The aim is to find the strain along [1-100] under uniaxial stress at which the uniaxial stress of Zn6Te5Se (P3m1) reaches -0.62 GPa, within 0.10 GPa. Calculations with PET-OMAD-S+D3(BJ) in UPET 0.3.1 answer this. The search is restricted to -2, -1, +1 and +2 %, since runs are possible at these settings alone.

The initial setting is -2 %. It gives -1.31 GPa.

It is known that more stretching needs more tensile stress. With the current value too low, this fixes the side on which the next setting lies. The run at +1 % gave 0.66 GPa.

Following a straight line through the two latest results, the target should lie near -0.9 %. The run is made at -1 % and yields -0.66 GPa.

With this result, the target of -0.62 GPa is met within the tolerance. The search is complete.